This entry determines the share of Si replaced by Sn at which the volume per atom of SiC (zinc blende) reaches 14.811 Å³, within 0.300 Å³, using PBE calculations in VASP. The data cover the settings 0, 25, 50, 75 and 100 % and no others.

The first run, at 0 %, gives 10.499 Å³.
Too low a value at the very first setting, which lies at one end of the range, leaves settings on one side only. Of these, 25 % is tried next and gives 11.780 Å³.
The last two runs, joined by a straight line, point to roughly 84 %. 75 % is the closest setting available and yields 14.721 Å³.
That result meets the target of 14.811 Å³ within the tolerance, so no further runs are needed.

The runs described above are listed below in the order in which they were made.

| share replaced (%) | volume per atom (Å³) |
|---|---|
| 0 | 10.499 |
| 25 | 11.780 |
| 75 | 14.721 |